### Finding the right share of Zn replaced by Cd for the band gap of MgZn3O4 (Amm2)

Our aim was to tune the share of Zn replaced by Cd until the band gap of MgZn3O4 (Amm2) came within 0.050 eV of 0.384 eV. All runs were done in VASP with PBEsol. The runs were limited to 0, 33.3, 66.7 and 100 %, so no other settings were available to us.

The run at 33.3 % comes out at 0.625 eV. Since this is too high and we do not yet know which way the value changes, we also ran 100 %, which gives 0.154 eV.

Following a straight line through the two latest points, the target should be at roughly 67 %. At 66.7 %, the closest setting available, we get 0.359 eV. That lies within the tolerance of the target, so no more runs are needed.